## Searching selenium-doped crystals for a target substitution energy

Among 9 selenium-doped crystals, we want the one whose substitution energy lies within 0.100 eV of 3.765 eV. We calculate the substitution energy for one candidate at a time with SevenNet-l3i5, using SevenNet 0.13.0. For each candidate we already have the change in volume per atom from previous calculations, as listed here:

```json
[
  {"candidate": "K2NaCl3", "crystal structure": "P-3m1", "defect": "Se-doped, cell of 24 atoms", "change in volume (%)": 2.38},
  {"candidate": "SrBi2O6", "crystal structure": "P-31m", "defect": "Se-doped, cell of 27 atoms", "change in volume (%)": 3.86},
  {"candidate": "ZnO", "crystal structure": "rock salt", "defect": "Se-doped, cell of 54 atoms", "change in volume (%)": 3.02},
  {"candidate": "ZrN", "crystal structure": "rock salt", "defect": "Se-doped, cell of 54 atoms", "change in volume (%)": 2.47},
  {"candidate": "CdS2", "crystal structure": "Pa-3", "defect": "Se-doped, cell of 24 atoms", "change in volume (%)": 1.07},
  {"candidate": "Ba2LaTaO6", "crystal structure": "R-3", "defect": "Se-doped, cell of 30 atoms", "change in volume (%)": 4.51},
  {"candidate": "CuAsS", "crystal structure": "Pnma", "defect": "Se-doped, cell of 24 atoms", "change in volume (%)": 1.41},
  {"candidate": "Si2GeN4", "crystal structure": "P2_1/m", "defect": "Se-doped, cell of 28 atoms", "change in volume (%)": 2.44},
  {"candidate": "InAs", "crystal structure": "zinc blende", "defect": "Se-doped, cell of 32 atoms", "change in volume (%)": 0.26}
]
```

Earlier results for selenium-doped crystals show that those with a larger change in volume per atom mostly have a higher substitution energy. We use this to guide the choice of the next candidate.

The first candidate is Se-doped InAs, and its substitution energy comes out at 1.788 eV. Too low. We move to a crystal with a larger change in volume per atom, namely Se-doped K2NaCl3 (2.38 %), which gives 3.154 eV. A straight line through the last two results suggests a change in volume per atom near 3.33 %. Se-doped ZnO, at 3.02 %, is the nearest remaining candidate and yields 3.816 eV. This is close enough to the target, and the search among the candidates ends here after three runs.